**Searching films that contain cadmium for a given surface energy**

Question: which of 12 films that contain cadmium has a surface energy of 0.28 J/m², within 0.01 J/m²? The surface energy is calculated with PBE in GPAW 26.7.0, one candidate at a time. Known mean nearest-neighbour distances of the candidates, from earlier calculations:

```
candidate	crystal structure	film	mean nearest-neighbour distance (Å)
CdHg2Te2S(11-20)	P3m1	4.5 Å	2.6456
BaCd2As2(10-11)	P-3m1	10.6 Å	2.8336
CdS(110)	zinc blende	12.6 Å	2.5154
CdBiS2Br(100)	C2/m	19.9 Å	2.6278
MgZn2CdS4(11-20)	P3m1	9.9 Å	2.3587
ZnCd2TeSe2(11-20)	P3m1	8.8 Å	2.5668
ZnCdTe2(11-20)	P3m1	6.7 Å	2.6726
CdSe(110)	zinc blende	13.1 Å	2.6353
CdSn2Te2Se(010)	P2_1/m	4.4 Å	2.8231
CdPdO2(110)	Pmna	5.3 Å	2.0345
MgCdSe2(11-20)	P3m1	4.3 Å	2.5441
Cd3SeS2(11-20)	P3m1	8.5 Å	2.5248
```

In earlier results for films that contain cadmium, mean nearest-neighbour distances and surface energies mostly move in opposite directions. A larger mean nearest-neighbour distance thus suggests a lower surface energy. The first candidate is CdBiS2Br(100). Its surface energy comes out as 0.31 J/m². Too high, so next a crystal with a larger mean nearest-neighbour distance: ZnCdTe2(11-20), at 2.6726 Å. It gives 0.18 J/m². Since the value is too low, the next candidate has a smaller mean nearest-neighbour distance: CdSe(110), with 2.6353 Å. Result: 0.27 J/m². This is the crystal sought, and the search stops here after three runs.